At which share of O replaced by N does the density of states near the Fermi level of BaCuO2 (Cmcm) reach 0.294 states/eV per atom, within 0.009 states/eV per atom? Calculations with r2SCAN in VASP are used to find out. Only the settings 0, 6.25, 12.5 and 25 % can be computed.

A first calculation at 0 % yields 0.178 states/eV per atom. A value too low at the extreme setting leaves settings on one side only. Of these, 12.5 % comes next. Its result is 0.294 states/eV per atom. The search ends here, after two runs. The result is within the tolerance.